This record addresses the following question: which of 10 crystals of space group Pmn2_1 has a minimum direct gap of 2.162 eV, within 0.200 eV? The minimum direct gap is calculated for one candidate at a time with r2SCAN in VASP. The crystal structures were relaxed beforehand with PBE. Listed below is the mean atomic mass of each candidate, which is known beforehand.

```
candidate   mean atomic mass (u)
Li3SbO4                    25.82
Li3PO4                     14.47
Al2SeS                     41.25
SrCa2MgGe2                 56.22
Li3BiO4                    36.72
TiWO5                      44.53
Li3AsO4                    19.97
CdSO4                      34.74
RuGeS                      68.59
InAlN2                     42.45
```

The choice of candidate is guided by earlier results for crystals of space group Pmn2_1: where the mean atomic mass is higher, the minimum direct gap is mostly smaller. The search starts with RuGeS, which gives 1.018 eV. Since the result is below target, SrCa2MgGe2 is chosen for its lower mean atomic mass of 56.22 u. It gives 0.335 eV. The result for SrCa2MgGe2 moved away from the target, contrary to the rule of thumb. The mean atomic mass therefore does not determine the outcome alone. Since the result is below target, Al2SeS is chosen for its lower mean atomic mass of 41.25 u. It gives 2.071 eV. This value lies within the tolerance, which identifies the crystal sought. The search stops after three runs.